**A screen of crystals that contain silicon by formation energy**

Which of 9 crystals that contain silicon had a formation energy of −0.3870 eV/atom, within 0.0400 eV/atom? The formation energy was calculated for one candidate at a time with r2SCAN in VASP.

Previous calculations supplied the starting point, namely the mean nearest-neighbour distance of each candidate, listed here.

| candidate | structure | mean nearest-neighbour distance (Å) |
|---|---|---|
| HfSi5N8 | R-3m | 1.84 |
| HfTiTa2Si8 | P2 | 2.56 |
| ZrMoSiGe | Pmmm | 2.67 |
| ZrTiTa2Si2 | Amm2 | 2.60 |
| TiNbSi4 | P2_1/m | 2.50 |
| Si7Ge3Pb2 | Cm | 2.43 |
| Si4GeSnN8 | Pm | 1.76 |
| MgSiN2 | P3m1 | 1.78 |
| Al2SiO5 | Cmcm | 1.77 |

Among crystals that contain silicon, a larger mean nearest-neighbour distance had mostly gone together with a higher formation energy in earlier results. The search made use of this.

1. The calculation for TiNbSi4, the first candidate, gave −0.4682 eV/atom.
2. Since the value was below the target, HfTiTa2Si8 was tried next, with a larger mean nearest-neighbour distance of 2.56 Å. The result was −0.4567 eV/atom.
3. Too low, and the search moved to a larger mean nearest-neighbour distance, choosing ZrTiTa2Si2 (2.60 Å), which gave −0.2348 eV/atom.

That was where the search stopped. Both the earlier results and the guiding rule pointed to a mean nearest-neighbour distance between 2.56 Å and 2.60 Å, but none of the remaining candidates sat in that window. HfTiTa2Si8 had come closest, at −0.4567 eV/atom.